At which biaxial strain in the (001) plane does the density of Cs2RbTaO8 (I-42m) reach 5.27 g/cm³, within 0.01 g/cm³? This was determined by LDA calculations in the unnamed code. Only the following settings can be computed: 0, +1, +2 and +3 %.

The first run, at 0 %, gives 5.49 g/cm³. So far the value is too high. It is known that stretching a crystal usually lowers its density. The search therefore continues with +1 %, and the result is 5.42 g/cm³.

A linear estimate from the last two results places the target near +3.1 %, so the next run is made at +3 %, yielding 5.27 g/cm³. The value 5.27 g/cm³ obtained at +3 % satisfies the target, so no further runs are required.